Target: a strain normal to the plane of 1.90 % for SiGeO4 (I4_1md), with a tolerance of 0.20 %. We vary the biaxial strain in the (001) plane and calculate each case with PBEsol in GPAW. The available runs are at -3, -1.5, +1.5 and +3 % only.

The first calculation is at +3 %, and it gives −1.52 %. The current value is too low, and a crystal that is stretched in a plane usually gets thinner across it. So the next run uses −1.5 %. The result is 0.91 %.

A linear estimate through the last two runs points to about −3.3 %. We run the nearest setting, −3 %, and obtain 1.94 %. So −3 % does it, giving 1.94 %. In total we needed three runs.